Search for the pressure at which Mg2SiO4 (Pnma) reaches a target lattice parameter c

This section describes a search for the pressure that brings the lattice parameter c of Mg2SiO4 (Pnma) to 4.730 Å, with a tolerance of 0.003 Å. All runs use r2SCAN in VASP. Runs are possible at the following settings only: 0, 2.5, 5 and 7.5 GPa.

The initial setting is 5 GPa, for which the calculation gives 4.711 Å.

The next setting is 2.5 GPa, since the value so far is too low and pressure usually shortens the lattice parameters. The run with 2.5 GPa returns 4.728 Å. This is within the tolerance around the target of 4.730 Å, and the search is ended after two runs.